The goal was to identify which of 9 crystals of space group R-3m has a Fermi velocity of 2.605 ×10⁵ m/s to within 0.300 ×10⁵ m/s. For this purpose, the Fermi velocity was calculated with PBE+D3(BJ) in Quantum ESPRESSO, one candidate after another.

The following table gives, for each candidate, the volume per atom known from earlier calculations.

| candidate | volume per atom (Å³) |
|---|---|
| CuCl2 | 19.5 |
| Al2AsP | 16.8 |
| Al2SbP | 19.1 |
| Ca2P | 32.7 |
| HgBiO2 | 19.6 |
| AlGa | 16.6 |
| Al2PN | 11.7 |
| Ca2O | 20.9 |
| Ca2N | 22.9 |

The choice of candidates was guided by earlier results for crystals of space group R-3m, in which a larger volume per atom mostly goes together with a lower Fermi velocity.

We began with Al2AsP, for which the calculation yields 7.242 ×10⁵ m/s. As the value lies above the target, the search continued with Ca2N, which has a larger volume per atom of 22.9 Å³ and gives 4.412 ×10⁵ m/s. This is above the target, so we turned to a crystal with a larger volume per atom, namely Ca2P (32.7 Å³), which gives 2.769 ×10⁵ m/s. The crystal thus meets the target of 2.605 ×10⁵ m/s within the tolerance and is the one the search was aimed at.